# In-plane stress of Rb3Sb (P6_3/mmc) as a function of biaxial strain in the (0001) plane

Calculations with PBEsol in VASP 6.6.1 are used to find the biaxial strain in the (0001) plane at which Rb3Sb (P6_3/mmc) has an in-plane stress of 0.3 GPa, within 0.1 GPa. Only the settings -2.4, -1.2, +1.2 and +2.4 % are available for runs.

The first run, at +2.4 %, gives 0.6 GPa.

The value obtained so far is too high. Since more stretching needs more tensile stress, +1.2 % was run next, and 0.3 GPa was obtained. The result at +1.2 %, 0.3 GPa, is within the tolerance, so +1.2 % is taken as the answer.